The aim is to find which of 9 crystals that contain strontium has an effective electron mass of 0.521 mₑ to within 0.020 mₑ. Candidates are taken one at a time and calculated with revPBE in GPAW 26.7.0. The crystal structures had been relaxed with PBE before these calculations.

The candidates and their band gap, as known from earlier calculations, are these:

<table>
<tr><th>candidate</th><th>structure</th><th>band gap (eV)</th></tr>
<tr><td>BaSrMg4Sb4</td><td>P-3m1</td><td>0.948</td></tr>
<tr><td>RbSrLaWO6</td><td>F-43m</td><td>2.572</td></tr>
<tr><td>BaSrMg4As4</td><td>P-3m1</td><td>1.169</td></tr>
<tr><td>SrHfAl2O6</td><td>R32</td><td>3.732</td></tr>
<tr><td>Sr2ZrPbO6</td><td>P4/mmm</td><td>0.691</td></tr>
<tr><td>SrLaTlWO6</td><td>F-43m</td><td>2.281</td></tr>
<tr><td>BaSrF4</td><td>R-3m</td><td>6.790</td></tr>
<tr><td>SrAl2SnO6</td><td>R32</td><td>0.722</td></tr>
<tr><td>BaSrMg4P4</td><td>P-3m1</td><td>1.252</td></tr>
</table>

To choose among the candidates, we relied on a trend seen in earlier results for crystals that contain strontium: a larger band gap mostly comes with a larger effective electron mass. The first candidate is RbSrLaWO6, and its effective electron mass comes out as 0.716 mₑ. The result is above the target. We therefore pick Sr2ZrPbO6, whose band gap is smaller at 0.691 eV, and obtain 0.220 mₑ. A straight-line estimate through the latest two results gives a band gap of about 1.832 eV. Of the candidates not yet calculated, SrLaTlWO6 lies nearest, at 2.281 eV, and yields 0.664 mₑ. The next candidate is chosen with a straight line through the last two results, which meets the target at a band gap of about 1.769 eV. This is closest to BaSrMg4P4 (1.252 eV), which gives 0.517 mₑ. This is within the tolerance of the target value, so this crystal is the one we wanted and no further candidates need to be checked.